### NiSi3P4 (I-42m): determination of the biaxial strain in the (001) plane required for a specified mean nearest-neighbour distance

This memo sets out a search for the biaxial strain in the (001) plane giving NiSi3P4 (I-42m) a mean nearest-neighbour distance of 2.1874 Å within 0.0010 Å, using r2SCAN calculations in VASP. For this study, calculations are possible at -1, 0, +1 and +2 % and at no other setting.

A first calculation at 0 % yields 2.1945 Å.

With the current result too high, the search moves to −1 %, because stretching a crystal usually moves its atoms apart. The new value is 2.1868 Å.

−1 % gives 2.1868 Å, which satisfies the target. In total, two runs were needed.